Goal: an electron affinity of 4.32 eV, within 0.06 eV, among 8 films that contain magnesium. The electron affinity comes from LDA calculations in CP2K, one candidate at a time. The structures used here come from earlier relaxations with PBE. Earlier calculations already give the band gap for every candidate. These values are collected in the following table.

| candidate | crystal structure | film | band gap (eV) |
|---|---|---|---|
| MgSn2O3(010) | P2_1/m | 4.0 Å | 2.34 |
| MgCdSe2(11-20) | P3m1 | 8.6 Å | 1.90 |
| MgSiN2(11-20) | P3m1 | 4.7 Å | 1.49 |
| MgZnO2(11-20) | P3m1 | 9.9 Å | 1.88 |
| MgHg2Te2Se(100) | I-4m2 | 4.6 Å | 1.28 |
| MgZnSe2(11-20) | R3m | 8.3 Å | 2.05 |
| Mg5ZnO6(100) | C2/m | 12.8 Å | 2.98 |
| MgGeN2(010) | Pna2_1 | 16.6 Å | 2.08 |

For films that contain magnesium, those whose band gap is larger have mostly had an electron affinity that is smaller, according to earlier results. That guides which candidate comes next. The first candidate is Mg5ZnO6(100), and its electron affinity comes out as 2.34 eV. The result is below the target. I turn to a crystal with a smaller band gap, MgSiN2(11-20) (1.49 eV), which gives 4.02 eV. Since the value is too low, a smaller band gap is needed. MgHg2Te2Se(100) has 1.28 eV and gives 4.36 eV. The search is complete after three runs, since this crystal is the one that was looked for.